Among 9 crystals that contain oxygen, one with a formation energy of −2.34 eV/atom, within 0.02 eV/atom, was sought. Candidates were calculated one after another with BLYP+D3, using SIESTA 5.4.2. The mean atomic mass was already known for each candidate and is listed below.

```
candidate	structure	mean atomic mass (u)
CaZn2CdO4	Amm2	43.41
ZnCdO2	Cmmm	52.45
Mg3ZnO4	Cmmm	25.29
Mg3ZnSO3	Amm2	27.29
Rb2K2Br2O	I4/mmm	60.71
Mg3ZnS2O2	Cmmm	29.30
Si2GeO6	C2	24.98
Cs2Rb2Br2O	I4/mmm	87.51
Mg2Zn3Cd2O7	R3m	41.54
```

Earlier results for crystals that contain oxygen showed that those with a higher mean atomic mass mostly had a higher formation energy, and this guided the choice of candidates.

Mg2Zn3Cd2O7 was calculated first. Its formation energy was −1.86 eV/atom. The value lay above the target, so Si2GeO6, with a lower mean atomic mass (24.98 u), followed. It gave −2.34 eV/atom. This crystal matched the target of −2.34 eV/atom, and the search was ended after two runs.